## Identifying a crystal with a specified ionisation energy among films with (110) faces

The ionisation energy of 10 films with (110) faces is calculated one candidate after another with PBE in SIESTA 5.4.2, until one is within 0.10 eV of 5.64 eV.

Earlier calculations provide the band gap for all candidates, as listed below.

| candidate | crystal structure | film | band gap (eV) |
|---|---|---|---|
| AlP(110) | – | 8 Å, P at the surface | 1.4 |
| SiGeO4(110) | C222_1 | 5.1 Å | 4.2 |
| InBi(110) | zinc blende | 4.8 Å | 0.8 |
| InCuSe2(110) | I-42d | 6.2 Å | 0.9 |
| CdS(110) | – | 15 Å, S at the surface | 1.6 |
| GeSn(110) | zinc blende | 6.6 Å, H-capped | 1.0 |
| In2Si2O7(110) | C2/m | 10.5 Å | 1.9 |
| NaFeF3(110) | Cmcm | 9.0 Å | 0.2 |
| LiH(110) | rock salt | 9.9 Å | 3.0 |
| Ta2O5(110) | Cmmm | 11.1 Å | 2.3 |

For films with (110) faces, earlier results indicate that the ionisation energy is mostly higher when the band gap is larger. This rule guided the next choice.

1. The search begins with NaFeF3(110), which gives 3.82 eV.
2. Too low a value calls for a larger band gap. The next candidate, CdS(110) with 1.6 eV, gives 5.97 eV.
3. A straight line through the last two results puts the target at a band gap of about 1.4 eV. Of the candidates left, AlP(110) comes nearest, with 1.4 eV, and it gives 5.60 eV.

The search ends here, as this crystal fits the target. In total, three runs were made.